# ScTaCl8 (P2): density against biaxial strain in the (001) plane

Search over biaxial strain in the (001) plane for ScTaCl8 (P2). Goal: density = 3.202 g/cm³ within 0.008 g/cm³. Runs: optB88-vdW, CP2K 2026.2. Runs are available only at -1, 0, +1 and +2 %.

The first calculation, at +2 %, gives 3.154 g/cm³.

Because stretching a crystal usually lowers its density, a value that is too low calls for a step toward +1 %. Run at +1 %: 3.205 g/cm³.

+1 % gives 3.205 g/cm³, which meets the target of 3.202 g/cm³. Two runs in total.